Problem: find the biaxial strain in its plane at which the minimum direct gap of WS2 (single layer) reaches 2.183 eV within 0.010 eV. The minimum direct gap is calculated with HSE06@PBE in GPAW 26.7.0. All calculations use structures previously relaxed with PBE. The set of permitted settings is restricted to 0, +0.5, +1 and +2 %.

At 0 % the calculation yields 2.337 eV.

An extreme setting was used first and gave a value above the target. The search is thus confined to the settings on the opposite side, of which +1 % is taken next. It yields 2.184 eV.

The deviation from 2.183 eV is within the tolerance. The search is complete after two runs.